### A target formation energy among crystals that contain sulfur

This section looks for a crystal among 12 crystals that contain sulfur whose formation energy is -0.5456 eV/atom, within 0.0400 eV/atom. Candidates are calculated one after another with PBE in GPAW 26.7.0. Already available for all candidates is the mean atomic mass, given in this table.

```
candidate          mean atomic mass (u)
GaCuSeS (P-4)                     61.08
Mg2NbAlS6 (R3)                    36.09
Pd4SeS7 (R3)                      60.76
ScZnCdCuS4 (I-4)                  51.82
GePb3S4 (P4/mmm)                 102.81
Zn4Te2SeS (P4mm)                  78.47
BiSbS3 (C2)                       85.38
Ti4TeS3 (P-6m2)                   51.91
HfTi3S8 (Cmmm)                    48.21
ZrHfS2O2 (Cmmm)                   60.97
ZnHg8Te6S3 (P31m)                140.66
Cd4TeSe2S (Pm)                    95.91
```

For crystals that contain sulfur, earlier results suggest that the formation energy is mostly higher where the mean atomic mass is higher. Candidates are chosen with this in mind.

The search begins with GePb3S4, which gives -0.4229 eV/atom. Since the value is above the target, a candidate with a lower mean atomic mass is chosen: Cd4TeSe2S, at 95.91 u. Its result is -0.5711 eV/atom. The search ends here, since this crystal meets the target of -0.5456 eV/atom.